Volume per atom of MgGeO3 (C2/c) and the pressure required for a given value

Which pressure gives MgGeO3 (C2/c) a volume per atom of 10.866 Å³, to a tolerance of 0.030 Å³? Runs with PBE in GPAW settle the question. Only the settings 0, 1.5, 3, 4.5 and 6 GPa may be used for the runs.

At 0 GPa, the starting point, the result is 11.392 Å³. The last value was too high, and pressure lowers the volume per atom. Accordingly, 1.5 GPa is tried next and yields 11.240 Å³. A linear estimate from the last two results places the target near 5.2 GPa. The closest setting that can be used is 4.5 GPa, which yields 10.973 Å³. Drawing a straight line through the two latest results gives roughly 5.7 GPa. The run is made at 6 GPa, the nearest available, and returns 10.853 Å³. The result meets the target within the tolerance, and the search stops here, after four runs.

All runs are summarised in the table below, in chronological order.

| pressure (GPa) | volume per atom (Å³) |
|---|---|
| 0 | 11.392 |
| 1.5 | 11.240 |
| 4.5 | 10.973 |
| 6 | 10.853 |